Among 14 crystals of space group I-4, we look for one with a longitudinal speed of sound of 5.4 km/s within 0.2 km/s. GFN1-xTB calculations in tblite 0.8.0 handle one candidate after the other. The table below lists the mean atomic mass of each candidate, which is already known.

```
candidate   mean atomic mass (u)
Si2Ge4SnPb                 84.07
Al4SbAsP2                  45.82
Al5SbP4                    38.06
Al4As2PN                   37.84
Al4GaAsP4                  37.65
TiSi4GeN8                  24.64
HfSi4GeN8                  33.97
In5AsP4                    77.29
Si4Ge5Sn                   59.42
Si5PbN8                    32.83
HfSi5N8                    30.78
Si5CN8                     18.89
Si5SnN8                    26.51
Si4PbC5                    37.96
```

In earlier results, crystals of space group I-4 whose mean atomic mass is higher mostly show a longitudinal speed of sound that is lower. The choice of candidates relies on this.

The first candidate is TiSi4GeN8, with a longitudinal speed of sound of 8.6 km/s.

The result exceeds the target. We pick Si4Ge5Sn, with a higher mean atomic mass of 59.42 u, and obtain 5.5 km/s.

This crystal reaches the target of 5.4 km/s within the tolerance, and the search stops.